Which of these 10 crystals that contain aluminium has a density of 8.951 g/cm³, within 0.200 g/cm³? To answer that, the candidates were calculated one at a time with SOGGA11 in VASP. The mean atomic mass of every candidate was known beforehand. Here it is:

| candidate | mean atomic mass (u) |
|---|---|
| CaAlPO (P6_3mc) | 28.5 |
| Al2WMo5 (P-4m2) | 89.7 |
| VAl2Mo5 (P-4m2) | 73.1 |
| BaAl2O4 (P6_322) | 36.5 |
| Mg2AlAgS4 (Aem2) | 39.0 |
| InAlN2 (P-4m2) | 42.5 |
| CaAlAsO (P6_3mc) | 39.5 |
| Al2RuMo5 (P-4m2) | 79.3 |
| CaAlBiO (P6_3mc) | 73.0 |
| ScAlN2 (P4/nmm) | 25.0 |

Among crystals that contain aluminium, a higher mean atomic mass has mostly gone with a higher density in earlier results. I used that to guide the choice.

1. The search begins with ScAlN2. Its density is 4.157 g/cm³.
2. The value is too low. Going to a higher mean atomic mass leads to CaAlBiO at 73.0 u, which gives 5.125 g/cm³.
3. This is less than the target, which points toward a higher mean atomic mass. Al2WMo5, with 89.7 u, gives 9.790 g/cm³.
4. Drawing a straight line through the last two points, the target should lie near a mean atomic mass of 86.7 u. The closest remaining candidate is Al2RuMo5 at 79.3 u, which gives 8.822 g/cm³.

That is close enough to 8.951 g/cm³, so the search stops with this crystal.